The aim is to find the biaxial strain in the (11-20) plane at which the strain normal to the plane of Se (P3_221) equals 2.1 %, within a tolerance of 0.2 %. The calculations use PBE+D3(BJ) in VASP. The set of settings at which calculations were possible is limited to -2, -1, +1 and +2 %.

The search begins at -1 %, where the value obtained is 1.1 %. Given that the present result is too low, and given that a crystal that is stretched in a plane usually gets thinner across it, the appropriate next setting is -2 %. It gives 2.2 %. The result is therefore within the tolerance, and the search concludes.